This search asks which thickness of a film with (110) faces gives SrF2 (fluorite) a band gap of 7.50 eV, to within 0.01 eV. Each step is an HSE06@PBE calculation in GPAW. A prior relaxation with r2SCAN fixes the crystal structures used here. We can compute the crystal only at 4.1, 8.2, 12.2 and 16.3 Å.

At 16.3 Å, the calculation returns 7.45 eV.

The search starts at an extreme setting, and the value there is too low. That leaves only one direction to go. Setting 8.2 Å comes next and yields 7.50 eV. That meets the target of 7.50 eV within the tolerance, so no further runs are needed.